Si2GeO6 (C222): biaxial strain in the (001) plane needed for a chosen band gap

The question is at which biaxial strain in the (001) plane the band gap of Si2GeO6 (C222) comes to 4.572 eV, within 0.006 eV. It is settled by vdW-DF2 calculations run in SIESTA 5.4.2. The crystal structures had been relaxed with PBEsol before these calculations. Runs are possible only at 0, +0.75, +1.5 and +2.25 %.

At +1.5 % the result is 4.532 eV. Too low. With one point the direction is unknown, so the next run is at +0.75 %, giving 4.574 eV. Close enough to 4.572 eV, and the search stops here. Between the runs, exactly 4.572 eV corresponds to about +0.786 %.